For K4Br3Cl (Im-3m), we vary the share of Br replaced by I until the band gap matches 4.16 eV to within 0.03 eV, calculated with PBEsol in VASP 6.6.1. The accessible settings are restricted to 0, 33.3, 66.7 and 100 %.

The search begins at 66.7 %, with a result of 3.54 eV. With the result below the target and only one point available, a run at 0 % tests the direction. It returns 4.14 eV. No further adjustment is required, as this result meets the tolerance.